For CdF2 (fluorite), which biaxial strain in the (111) plane gives a volume per atom of 13.863 Å³, within 0.010 Å³? We answer this with calculations in VASP, using PBE. Only the settings 0, +0.8, +1.6 and +2.4 % are available for calculation.

At 0 %, the starting point, the result is 13.799 Å³.

The current value is too low. It is known that stretching a crystal usually gives it more volume, so the appropriate next step is +1.6 %, for which the value is 13.944 Å³.

The last two points, joined by a straight line, reach the target at about +0.71 %. The closest available setting, +0.8 %, gives 13.868 Å³.

Since this is close enough to 13.863 Å³, the search ends at this point.